I want to find which of 10 crystals that contain oxygen has a maximum zone-centre phonon frequency without LO shift of 784 cm⁻¹, within 20 cm⁻¹. I calculate the maximum zone-centre phonon frequency without LO shift one candidate at a time with HISS in the unnamed code. For reference, here is the mean nearest-neighbour distance of every candidate from earlier calculations.

| candidate | mean nearest-neighbour distance (Å) |
|---|---|
| LiNbO2 (P6_3/mmc) | 2.110 |
| Y3GaO (Pm-3m) | 2.535 |
| BaSrZr2O6 (Imm2) | 2.193 |
| Sr2SiO4 (I4/mmm) | 2.016 |
| LaAgO2 (R-3m) | 2.137 |
| BaSr3O4 (Pm-3m) | 2.624 |
| RuO2 (rutile) | 1.880 |
| YGaO3 (R-3c) | 2.003 |
| CdO (rock salt) | 2.340 |
| Y3InO (Pm-3m) | 2.580 |

In earlier results for crystals that contain oxygen, the mean nearest-neighbour distance and the maximum zone-centre phonon frequency without LO shift mostly move in opposite directions, with a larger mean nearest-neighbour distance usually meaning a lower maximum zone-centre phonon frequency without LO shift. This guides my choice.

1. My first calculation is for Y3InO. The result is 390 cm⁻¹.
2. Too low, so I move to a smaller mean nearest-neighbour distance and pick LiNbO2 (2.110 Å). The result is 758 cm⁻¹.
3. To bring the value up I go to a smaller mean nearest-neighbour distance: Sr2SiO4 at 2.016 Å gives 652 cm⁻¹.
4. With Sr2SiO4 the value went the wrong way, contrary to the rule of thumb. The mean nearest-neighbour distance alone does not decide it, and I go on. To bring the value up I go to a smaller mean nearest-neighbour distance: RuO2 at 1.880 Å gives 798 cm⁻¹.

I stopped here, since this crystal fits the target of 784 cm⁻¹.